I ask at which biaxial strain in the (100) plane the mean nearest-neighbour distance of MnCoNiPt (Pmm2) reaches 2.464 Å, within 0.002 Å, and answer it with PBEsol calculations in VASP. I can only run calculations at the following settings: -0.5, 0, +0.5 and +1 %.

A first calculation at 0 % yields 2.474 Å.

The value so far is too high. Since stretching a crystal usually moves its atoms apart, I move to −0.5 %, which gives 2.464 Å.

With this value inside the tolerance, the search is complete after two runs.